We looked for a crystal among 12 crystals that contain gallium whose elastic constant C44 is 30 GPa, within 1 GPa, calculating one candidate at a time using r2SCAN in GPAW 26.7.0.

The volume per atom of each candidate is known from earlier calculations and listed below.

| candidate | volume per atom (Å³) |
|---|---|
| Ga2CdPbAs4 (I-42m) | 26.171 |
| Ga2CdGeAs4 (I-42m) | 24.019 |
| BaGaGeH (P3m1) | 21.464 |
| Ga3SbP2 (I-4m2) | 23.054 |
| GaAlSb2 (R3m) | 29.049 |
| GaPd (CsCl type) | 14.570 |
| Ga2BP3 (P3m1) | 17.623 |
| NaGaS2 (I-42d) | 22.934 |
| AlGaInSb3 (P3m1) | 30.933 |
| LiGaGe (half-Heusler) | 17.683 |
| GaRu3 (Cu3Au type) | 13.773 |
| Ga2Pt (antifluorite) | 17.425 |

Earlier results for crystals that contain gallium show that those with a larger volume per atom mostly have a lower elastic constant C44. This guides the choice of the next candidate. The first candidate is Ga2BP3, whose elastic constant C44 comes out at 62 GPa. Above the target, so the search turns to a larger volume per atom. For GaAlSb2, with a volume per atom of 29.049 Å³, the result is 30 GPa. That settles it. This crystal is the one looked for, after two runs in total.